Calculations with PET-OMat-S in UPET 0.3.1 are used to find the biaxial strain in the (100) plane at which the volume per atom of ZrTi3O8 (Cm) comes to 13.16 Å³, to within 0.02 Å³. Calculations are available only at 0, +0.8, +1.6 and +2.4 %.

At +2.4 %, the starting point, the calculation gives 13.27 Å³. The value obtained so far is too high. Since stretching a crystal usually gives it more volume, the next setting is +1.6 %, which gives 13.16 Å³. This result, 13.16 Å³ at +1.6 %, lies within the tolerance, and the search is concluded after two runs.